Which of 14 crystals of space group Pmm2 that contain nitrogen has a transverse speed of sound of 2.09 km/s, within 0.10 km/s? The transverse speed of sound is calculated for one candidate at a time with SevenNet-l3i5 in SevenNet. The table below gives the known mean atomic mass of every candidate.

```
candidate,mean atomic mass (u)
TiNbN2,42
TiCrN2,32
In6As4PN,86
TaWCN,98
VMoN2,44
Zr2TeN,81
WMoN2,77
VWN2,66
TiMoN2,43
VWCN,65
Zr2HfVN4,58
TiVN2,32
ScInN2,47
Zr2HfTiN4,58
```

Among crystals of space group Pmm2 that contain nitrogen, a higher mean atomic mass has mostly gone with a lower transverse speed of sound in earlier results, and the search uses this.

For WMoN2, calculated first, the result is 2.62 km/s.

Too high. The next candidate should have a higher mean atomic mass, so we take In6As4PN (86 u). Its result is 2.12 km/s.

This crystal is therefore the one sought, and the search ends after two runs.